Objective: the biaxial strain in the (001) plane at which Si5Sn (I-4m2) has a strain normal to the plane of 2.05 %, to within 0.20 %. Method: LAK as implemented in VASP 6.6.1. Calculations are available only at the following settings: -3, -1.5, +1.5 and +3 %.

An initial run at +1.5 % gives -1.04 %. The current value is too low. Since a crystal that is stretched in a plane usually gets thinner across it, the next run uses -3 % and gives 2.06 %. This agrees with the target within the tolerance. The search ends after two runs.